Finding the strain along [001] under uniaxial stress at which FeCo (CsCl type) reaches a target magnetocrystalline anisotropy energy

Which strain along [001] under uniaxial stress gives FeCo (CsCl type) a magnetocrystalline anisotropy energy of 0.0228 meV/atom? We accept results within 0.0020 meV/atom. The calculations use the unnamed code with PBEsol. The available settings are -0.8, 0, +0.8 and +1.6 %. Runs at any other setting are not possible.

Our first calculation is at -0.8 %. It yields -0.0103 meV/atom. The first run already sat at an end of the range and came out too low. So the search can only move in one direction. We try +0.8 % next. It gives 0.0115 meV/atom.

A straight line through the last two runs reaches the target at about +1.63 %. The nearest available setting is +1.6 %. It gives 0.0234 meV/atom. This meets the target. The search is over after three runs.